We search 11 crystals of space group P2 for a mean nearest-neighbour distance of 2.2021 Å, within 0.0500 Å. Each candidate needs its own calculation. These use PBEsol in the unnamed plane-wave code.

Each candidate comes with a known mean atomic mass. Here are the values.

| candidate | mean atomic mass (u) |
|---|---|
| Na6VWO8 | 31.3 |
| HfSiSnO6 | 46.8 |
| Mn2Fe2Ni7Pt5 | 100.5 |
| Na6WGeO8 | 32.7 |
| Zn2TeSe | 84.3 |
| Cd2TeSe | 107.8 |
| Hg2TeSe | 151.9 |
| GeCO4 | 24.8 |
| Cd6TeSe3S2 | 91.9 |
| SnCO4 | 32.5 |
| Cu5Au5Sn2 | 128.3 |

The choice is guided by earlier results for crystals of space group P2. In those, the mean atomic mass and the mean nearest-neighbour distance mostly increase together. A higher mean atomic mass therefore points to a larger mean nearest-neighbour distance.

First comes Cu5Au5Sn2. The calculated mean nearest-neighbour distance is 2.6947 Å. The result is above the target. The next candidate should have a lower mean atomic mass. We take Zn2TeSe, whose mean atomic mass is 84.3 u. It gives 2.5188 Å. We are above the target. Next is HfSiSnO6, with a lower mean atomic mass of 46.8 u. Its result is 1.7604 Å. The search ends here without a match. Based on the results so far and the rule that guided the search, the wanted crystal should have a mean atomic mass between 46.8 u and 84.3 u. None of the untried candidates has a mean atomic mass in that range. The closest result was that of Zn2TeSe, with 2.5188 Å. The search took three runs in total.